Which of 9 crystals of three elements has a Debye temperature of 655.96 K, within 20.00 K? I calculate the Debye temperature one candidate at a time with PET-OMat-S in UPET 0.3.1.

Each candidate's mean atomic mass is known in advance. The table gives it.

```
candidate         mean atomic mass (u)
Ga5As4N (R3m)                    66.23
FeNiAs4 (R-3m)                   69.04
ZnPdO2 (R-3m)                    50.95
Zr2TiN3 (P2/m)                   45.39
Sc3GaN4 (Cmmm)                   32.58
MgAlMo4 (C2/m)                   72.51
ZnHg3Se4 (P-43m)                122.88
Ti5C2N3 (C2/m)                   30.54
Mn2AlSb (P2_1)                   64.65
```

For crystals of three elements, earlier results show mean atomic mass and Debye temperature mostly moving in opposite directions: a higher mean atomic mass usually means a lower Debye temperature. I pick candidates accordingly.

I start with MgAlMo4, which gives 378.78 K. That is too low, so I turn to a crystal with a lower mean atomic mass: Zr2TiN3, at 45.39 u. It gives 659.17 K. The result is close enough to 655.96 K. I take this crystal as the answer.